We want to find the biaxial strain in the (0001) plane at which the mean nearest-neighbour distance of Li5Sb (R32) reaches 2.9013 Å, within 0.0008 Å. To answer this, we run PBE calculations in SIESTA. For this question, results are available only for -0.8, 0, +0.8 and +1.6 %.

We start with −0.8 % and obtain 2.8880 Å. We know that stretching a crystal usually moves its atoms apart. With the current value too low, this points to 0 % as the next setting, and the run there gives 2.8962 Å. If we draw a straight line through the last two results, it meets the target near +0.50 %. We therefore run at +0.8 %, the closest available setting, and obtain 2.9009 Å. That lies close enough to the target of 2.9013 Å, and the search is complete after three runs.